Control of the volume per atom of Rh2O3 (R-3c) by the biaxial strain in the (10-10) plane

For Rh2O3 (R-3c), we search for the biaxial strain in the (10-10) plane that gives a volume per atom of 10.79 Å³, within 0.01 Å³, using MACE-MPA-0+D3(BJ) as implemented in MACE 0.3.16. We compute this quantity only at 0, +0.5, +1 and +1.5 %.

At 0 %, the calculation yields 10.74 Å³. Because stretching a crystal usually gives it more volume and the present value is too low, we choose +1 % as the next setting. It gives 10.85 Å³. A straight line through the last two runs reaches the target at about +0.45 %. The nearest available setting, +0.5 %, gives 10.79 Å³. With this value inside the tolerance around the target of 10.79 Å³, the search concludes.